For La3Ag (P6_3/mmc), the pressure is sought at which the volume per atom equals 28.21 Å³ to within 0.09 Å³. The runs use PBEsol in VASP. Calculations can be done at 0, 1, 2 and 3 GPa and at no other setting.

Starting at 2 GPa, the result is 27.63 Å³.

It is known that pressure lowers the volume per atom. With the current value too low, the search continues at 1 GPa, which yields 28.20 Å³. This agrees with 28.21 Å³ to within the tolerance, and the search is complete.